## Adjusting biaxial strain in the (0001) plane to reach a target volume per atom for Sn2SeS3 (P3m1)

PBE+D3(BJ) calculations in GPAW are used to find the biaxial strain in the (0001) plane at which Sn2SeS3 (P3m1) has a volume per atom of 22.879 Å³, to within 0.040 Å³. Runs are limited to -1, 0, +1 and +2 %.

The first run, at 0 %, gives 23.161 Å³. So far the result is too high. Because stretching a crystal usually gives it more volume, the search moves to -1 %. The result there is 22.899 Å³. This is within the tolerance, so the search ends.